Among 11 crystals of space group Imm2, we search for a minimum direct gap of 1.8 eV, with a tolerance of 0.1 eV. The minimum direct gap is calculated for one candidate after another, with HSE06@PBE in GPAW 26.7.0. Before these calculations, the structures had been relaxed with a different method, PBE.

For each candidate, the mean atomic mass is known in advance. The values are listed here.

```
candidate  mean atomic mass (u)
LaYAl2O6                  37.78
ZnCd2SeS2                 72.22
MgZn2O3                   33.84
YAlGaN3                   37.94
Mg3Se2S                   43.82
SiC                       20.05
Sr6SiGeO2                 65.84
Al3AsP2                   36.30
Cd5Te2Se3                105.42
Zn2CdTeS2                 72.48
Ge2N2O                    37.85
```

For crystals of space group Imm2, earlier results show that the mean atomic mass and the minimum direct gap mostly move in opposite ways. So a higher mean atomic mass points to a smaller minimum direct gap. I chose candidates with this in mind.

First we calculate Mg3Se2S. It gives 3.6 eV. The value is too high, so the next crystal needs a higher mean atomic mass. We try ZnCd2SeS2 (72.22 u) and get 1.8 eV. This result is within the tolerance, so the search is over. This is the crystal we wanted.